We seek, among 15 crystals that contain oxygen, a crystal whose band gap is 5.5 eV, to within 0.2 eV. Candidates are calculated one after another with r2SCAN in GPAW 26.7.0. The calculations start from structures relaxed with another method, PBEsol. The table below lists the mean atomic masses of the candidates, which are already known.

```
candidate           mean atomic mass (u)
YAl2InO6 (P-3m1)                   35.37
LiAlO2 (P4_12_12)                  16.48
ZrO2 (P4_2/nmc)                    41.07
LuTaO4 (P2/c)                      69.99
ScGaCu2O4 (P-6m2)                  38.22
Mg4SiPbO8 (F-43m)                  32.89
AlInO3 (R-3c)                      37.96
Na2SnTeO6 (R-3)                    38.83
YAl2GaO6 (R3)                      30.86
HfWO4 (Cmmm)                       71.05
LuGa2BiO6 (P4/mmm)                 61.94
LaScO3 (P3m1)                      46.37
BaSrFeCuO6 (F-43m)                 44.03
AlGaO3 (R3c)                       28.94
TiTeO4 (Cmmm)                      39.91
```

Among crystals that contain oxygen, a higher mean atomic mass has in earlier results mostly gone together with a smaller band gap. The search draws on this tendency.

Starting with Na2SnTeO6, we obtain 1.8 eV. This is too low, so a crystal with a lower mean atomic mass comes next. It is LiAlO2, with a mean atomic mass of 16.48 u, and it gives 5.5 eV. This value is close enough to the target of 5.5 eV. The search among the crystals ends here.